# Finding the share of O replaced by S that gives ZnPt3O6 (Cmmm) a chosen volume per atom

At which share of O replaced by S does the volume per atom of ZnPt3O6 (Cmmm) reach 11.56 Å³, to within 0.40 Å³? Calculations with PBE in the unnamed code answer the question. The available runs cover 0, 16.7, 66.7, 83.3 and 100 % and nothing in between.

Starting from 16.7 %, the calculation gives 12.70 Å³. That is too high, and a single run does not show which way to go, so a second run follows at 66.7 %. It gives 16.12 Å³.

A linear estimate from the last two results points to about 0 %. We run the nearest available setting, 0 %, and get 11.57 Å³. That meets the target: at 0 %, the value is 11.57 Å³, after three runs in all.

All of the runs discussed above are gathered here in the order they were performed.

```
share replaced (%)  volume per atom (Å³)
16.7                               12.70
66.7                               16.12
0                                  11.57
```